Search over biaxial strain in the (0001) plane for the minimum direct gap of Al5As2P3 (R3m)

Question: at which biaxial strain in the (0001) plane does the minimum direct gap of Al5As2P3 (R3m) reach 2.150 eV, within 0.030 eV? The answer is obtained from PBEsol calculations in VASP 6.6.1. Calculations are available only at 0, +1.5, +3 and +4.5 %.

Run 1: 0 %, result 2.223 eV. Run 1 was placed at a boundary setting and returned a value above the target. All remaining candidates lie on one side of it. The next run, at +3 %, returned 1.720 eV. The target is bracketed by the runs at 0 % and +3 %. A run at +1.5 %, in between, yields 2.056 eV. Between the adjacent settings 0 % and +1.5 % the result passes the target 2.150 eV, but neither value is within the tolerance. The nearest result belongs to 0 % and is 2.223 eV. Interpolating linearly, the target would be reached at about +0.7 %.

Runs are tabulated below in the sequence in which they were performed.

<table>
<tr><th>strain (%)</th><th>minimum direct gap (eV)</th></tr>
<tr><td>0</td><td>2.223</td></tr>
<tr><td>3</td><td>1.720</td></tr>
<tr><td>1.5</td><td>2.056</td></tr>
</table>